The share of Br replaced by I at which the formation energy of BeBr2 (Ibam) reaches −1.084 eV/atom, within 0.020 eV/atom, is determined from calculations with PBE+D3(BJ) in VASP. The settings accessible to the calculations are restricted to 0, 25, 50, 75 and 100 %.

At 0 %, a value of −1.177 eV/atom is obtained. With the first run placed at the extreme setting and its value too low, all remaining candidates lay on one side. Of these, 50 % was calculated next and yielded −0.981 eV/atom.

A straight line through the last two results reaches the target at about 24 %. The nearest available setting, 25 %, gives −1.077 eV/atom. Since the deviation from −1.084 eV/atom is within the tolerance, this setting was accepted and the search was terminated after three runs.